### Screening crystals of space group P1 that contain chlorine by Young's modulus

To find a crystal with a Young's modulus of 31 GPa, within 1 GPa, among 8 crystals of space group P1 that contain chlorine, we calculate the Young's modulus of the candidates one by one, with PET-OMat-S+D3(BJ) in UPET.

Earlier calculations give the volume per atom of each candidate, as listed below.

```
candidate     volume per atom (Å³)
YTaBr7Cl                    32.144
Cd4AsPCl2                   28.270
Rb2Au2ICl5                  31.080
TaNbBr5Cl3                  27.561
YTaBr5Cl3                   31.232
Mg2Zn2Br3Cl5                23.390
YTaBr2Cl6                   29.369
Rb2Au2I3Cl3                 34.755
```

Among crystals of space group P1 that contain chlorine, a larger volume per atom has mostly gone with a lower Young's modulus in earlier results. We use this to decide which candidate to try. First we calculate Rb2Au2ICl5 and obtain 14 GPa. Since the value is too low, we pick a candidate with a smaller volume per atom. That is Mg2Zn2Br3Cl5, at 23.390 Å³, which yields 31 GPa. The calculation for Mg2Zn2Br3Cl5 gives 31 GPa, close enough to 31 GPa, and we stop after two runs.